### Searching crystals that contain tin for a target longitudinal speed of sound

We screen 10 crystals that contain tin for a longitudinal speed of sound of 8.419 km/s, with a tolerance of 0.200 km/s. Each calculation uses GFN1-xTB in tblite and treats a single candidate.

Previous calculations provide the mean nearest-neighbour distance for all candidates. The table below collects them.

```
candidate,structure,mean nearest-neighbour distance (Å)
SiSn,zinc blende,2.61
GeSn,wurtzite,2.63
Si3GeSnC5,C222_1,1.94
Si5SnC6,C2,1.93
SiGe2Sn,P-4m2,2.50
Si4Ge5Sn,Imm2,2.46
Si6SnPb,R3m,2.48
Si4GeSn,C222,2.45
SiGe4Sn,P3m1,2.49
Si3GeSn4,Cm,2.49
```

The choice of candidates follows a trend in earlier results for crystals that contain tin. There, a larger mean nearest-neighbour distance mostly comes with a lower longitudinal speed of sound. Si6SnPb is calculated first. The result is 3.913 km/s. This falls short of the target. The next candidate has a smaller mean nearest-neighbour distance. We choose Si5SnC6, with 1.93 Å, which yields 9.503 km/s. This exceeds the target. The next candidate has a larger mean nearest-neighbour distance. We choose Si3GeSnC5, with 1.94 Å, which yields 8.546 km/s. The target, 8.419 km/s, is thus met by this crystal. In total the search took three runs.